For Al2PN (R3m), find the biaxial strain in the (0001) plane that gives a density of 2.87 g/cm³, within 0.01 g/cm³. Method LDA, program VASP. Settings other than -2.4, -1.6, -0.8 and 0 % cannot be run.

Beginning at 0 %: 2.80 g/cm³. Value too low. Because stretching a crystal usually lowers its density, the search moves to −0.8 %. Result: 2.83 g/cm³. A straight line through the last two runs reaches the target near −1.87 %. The nearest available setting is −1.6 %, which gives 2.87 g/cm³. This lies within tolerance. No further runs are needed.